# Setting the strain normal to the plane of HfTa3C4 (C2/m) by variation of biaxial strain in the (100) plane

The question addressed was at what biaxial strain in the (100) plane the strain normal to the plane of HfTa3C4 (C2/m) would be -1.6 %, with a tolerance of 0.2 %. It was answered by a series of PET-OMat-S calculations in UPET 0.3.1. The calculations were restricted to -2, -1, +1 and +2 %, and no other settings were available.

The initial setting was +1 %, for which -0.8 % was obtained.

The current value was too high, and because a crystal that is stretched in a plane usually gets thinner across it, the search turned to the side this implied. At +2 % the result was -1.5 %. As this was within the tolerance, the search stopped at that point.